Here I determine, with PBE+D3(BJ) calculations in the unnamed plane-wave code, the uniaxial strain along z at which WS2 (P6_3/mmc) has a band gap of 0.95 eV within 0.01 eV. I can give results for 0, +0.6, +1.2, +1.8, +2.4 and +3 % only, since these are the settings at which runs are possible.

My first run is at 0 % and yields 0.88 eV.

The first run uses the setting at one end of the range and gives a value that is too low. Only settings on one side remain, so +1.8 % comes next. It gives 0.98 eV.

From a straight line through the last two points, the target should lie at about +1.26 %. The closest setting I can use is +1.2 %, and it gives 0.95 eV.

That is close enough to the target of 0.95 eV, and the search ends here.